# Progress on finding a wanted effective hole mass among crystals of four elements

We search 8 crystals of four elements for one with an effective hole mass of 1.23 mₑ, within 0.05 mₑ, and calculate the effective hole mass with PBEsol in VASP 6.6.1 for one candidate at a time.

Earlier calculations give the band gap for each candidate, as the table lists.

| candidate | band gap (eV) |
|---|---|
| Zn2AlCuTe4 (I-42m) | 1.156 |
| CsKMnF4 (I4mm) | 1.590 |
| TlNiAgF4 (I4mm) | 0.530 |
| AlGa2Sb2P (I-4m2) | 0.431 |
| BaHfAl2O6 (P2_1/m) | 2.247 |
| AlGaInSb3 (Cc) | 0.340 |
| Y2ScGaN4 (R3m) | 0.493 |
| CsRb3I2Br2 (I4mm) | 3.397 |

For crystals of four elements, earlier results show that the effective hole mass mostly rises with the band gap, with a larger band gap giving a larger effective hole mass. This steers the search.

Our first calculation, for Y2ScGaN4, yields an effective hole mass of 0.58 mₑ.

We are below the target and move to a larger band gap: CsKMnF4, at 1.590 eV, yields 1.21 mₑ.

This crystal meets the criterion, and the search closes.